Among 13 crystals of space group R3m, one with an isotopically pure lattice thermal conductivity at 300 K within 3 W/(m K) of 69 W/(m K) is sought. Calculations are performed with PET-OMAD-S in UPET for a single candidate at a time. Values of the Debye temperature from earlier calculations are listed below for all candidates.

| candidate | elastic Debye temperature (K) |
|---|---|
| GeSe | 252.91 |
| Mg2BeCd2Te5 | 178.32 |
| Cd2TeS | 169.53 |
| BaTiO3 | 423.29 |
| AlGaSbAs | 283.70 |
| AlN | 901.54 |
| Ga3In2Sb5 | 211.61 |
| Ga5Sb4As | 244.16 |
| Ga3In2P5 | 335.36 |
| Sc3AlInN5 | 713.39 |
| Al3In2As2P3 | 337.63 |
| GaInN2 | 449.66 |
| Ga2In5As7 | 243.62 |

The choice of candidates is guided by earlier results for crystals of space group R3m, in which a higher Debye temperature mostly accompanies a higher isotopically pure lattice thermal conductivity at 300 K.

The first candidate is AlGaSbAs, with a calculated isotopically pure lattice thermal conductivity at 300 K of 22 W/(m K). The value is below the target. A higher Debye temperature is therefore sought, and GaInN2 (449.66 K) is calculated next, giving 67 W/(m K). This result matches the target within the tolerance, so the crystal is the one being looked for. The search required two runs.